The electron affinity of MgZnSe2 (P3m1) is to be brought to 3.539 eV, within 0.020 eV, by a suitable choice of thickness of a film with (11-20) faces. The calculations use PBE in VASP 6.6.1. Only the settings 4.1, 6.2, 8.3 and 10.4 Å are available for runs.

Starting at 10.4 Å, the calculation gives 3.742 eV. The first run used a setting at one end of the available range, and its result was too high. Only settings on one side of it remain, so the next run uses 8.3 Å, which gives 3.693 eV. Moving on in the same direction, the next run at 4.1 Å gives 3.345 eV. The target falls between the values at 4.1 Å and 8.3 Å. A run at 6.2 Å, between the two, gives 3.541 eV. The target, 3.539 eV, is reached within the tolerance, so the search ends.